### Tuning the strain normal to the plane of MoAs (Pnma) by biaxial strain in the (001) plane

The target is a strain normal to the plane of −0.844 % for MoAs (Pnma), to within 0.200 %. The setting varied is biaxial strain in the (001) plane, and each run uses r2SCAN in the unnamed plane-wave code. The data cover the settings -2, -1, +1 and +2 % and no others.

At −1 %, the starting point, the result is 0.870 %. It is known that a crystal that is stretched in a plane usually gets thinner across it. With the current value too high, the next run uses +1 % and yields −0.871 %. After two runs, the setting +1 % meets the target of −0.844 % with a result of −0.871 %. Interpolation between the runs places an exact −0.844 % at roughly +0.97 %.